**Pressure and the change in volume per atom of TiSnPb2O6 (Fm-3m)**

Calculations with r2SCAN in the unnamed code show at which pressure the change in volume per atom of TiSnPb2O6 (Fm-3m) comes to -1.522 %, within 0.100 %. We can compute results at 1.5, 3, 4.5 and 6 GPa, and at no other setting.

First, a run at 4.5 GPa. It gives -2.324 %. This is too low. One run does not show which way to go. So a second run is made at 1.5 GPa. It gives -0.807 %. The last two runs define a straight line. It meets the target near 2.9 GPa. The nearest setting we can use is 3 GPa, which gives -1.581 %. The result lies within the tolerance. No further runs are needed.